Calculations with PBE in VASP 6.6.1 are used to determine the biaxial strain in the (001) plane at which Ge2SiN4 (Imma) reaches a mean nearest-neighbour distance of 1.8862 Å, allowing a deviation of 0.0010 Å. Calculations are available only at -3, -2, -1 and 0 %, so the answer can be given only in terms of these settings.

The search begins at 0 %, where the calculation yields 1.9125 Å.

It is established that stretching a crystal usually moves its atoms apart. As the value found up to this point is too high, the search continued at -1 %, where the calculation gave 1.9056 Å.

A linear estimate based on the last two runs puts the target near -3.8 %. Since the closest setting available is -3 %, the run is made there, with a result of 1.8859 Å.

The result is thus within the tolerance, which concludes the search after three runs.